Lattice parameter c of La2PdO4 (I4/mmm) as a function of pressure

This search determines the pressure that brings the lattice parameter c of La2PdO4 (I4/mmm) to 12.4248 Å (tolerance 0.0200 Å). Each run is an r2SCAN calculation in VASP. Runs are available only at 0, 2, 4, 6 and 8 GPa.

A first calculation at 0 GPa yields 12.5632 Å. The current value is too high, and pressure usually shortens the lattice parameters. This points to 4 GPa as the next setting. It gives 12.3801 Å. Since the runs at 0 GPa and 4 GPa bracket the target, 2 GPa is tried next and gives 12.4690 Å. The target of 12.4248 Å lies between the results for the neighbouring settings 2 GPa and 4 GPa, but neither is within the tolerance. The closest is 2 GPa, with 12.4690 Å. A straight line between the two results reaches the target at about 3.0 GPa.

For reference, the runs are listed below in the order performed.

```
pressure (GPa)    c (Å)
0               12.5632
4               12.3801
2               12.4690
```